Searching crystals that contain oxygen for a target density

The aim is to find, among 12 crystals that contain oxygen, a crystal with a density of 2.4 g/cm³, accepted within 0.2 g/cm³. Each candidate is calculated separately with r2SCAN+rVV10, using VASP. Each candidate's mean atomic mass is already known. The table below lists these values.

```
candidate,mean atomic mass (u)
PdO2 (CdI2 type),46.1
MgSn5O6 (P4mm),59.5
CdSnO2 (Pmn2_1),65.8
Al2Ge2O5 (P-3m1),31.0
SiO2 (P6_422),20.0
MnBiO3 (cubic perovskite),62.4
WMo3O8 (Pmm2),50.0
Sr2ZrTiO6 (Pmm2),41.0
ZnCdGeO3 (P4mm),49.7
MgO (rock salt),20.2
CaLi2GeO4 (I-42m),23.8
CdPbO2 (P4mm),87.9
```

In earlier results for crystals that contain oxygen, the density mostly rises with the mean atomic mass, so that a higher mean atomic mass goes with a higher density. The candidates are chosen accordingly.

The first crystal to be calculated is MgO, and the result is 3.6 g/cm³.

Because the value is too high, the search turns to SiO2, which has a lower mean atomic mass (20.0 u). The calculation gives 2.4 g/cm³.

With this result inside the tolerance, the crystal is identified, and the workflow stops after two runs.